This entry searches 10 crystals that contain gallium for one with a band gap of 3.0 eV, allowing 0.1 eV. I calculate candidates in turn with LDA, using Quantum ESPRESSO. Before these calculations, all structures were relaxed with PBEsol.

The candidates and their known mean atomic masses are:

| candidate | mean atomic mass (u) |
|---|---|
| Ga4SbAs2P (Pm) | 73 |
| LaGaO3 (R-3c) | 51 |
| Sc2GaIn3N6 (C2/m) | 49 |
| Y2ScGaN4 (C2/m) | 44 |
| MnGaCo2 (Heusler) | 61 |
| ScGaN2 (R-3m) | 36 |
| LaYGa2O6 (P4/mmm) | 46 |
| GaIn2As3 (P3m1) | 87 |
| Ga2HgSe2 (R-3m) | 100 |
| GaAlN2 (Pmn2_1) | 31 |

Earlier results for crystals that contain gallium show that those with a higher mean atomic mass mostly have a smaller band gap. This guides the choice of the next candidate.

The calculation for MnGaCo2, the first candidate, gives 0.0 eV. Too low, so I pick ScGaN2, whose mean atomic mass is lower at 36 u. Its result is 1.3 eV. That is too low, so the next candidate should have a lower mean atomic mass: GaAlN2, with 31 u. It gives 3.0 eV. This is the crystal that was looked for, so the search ends here.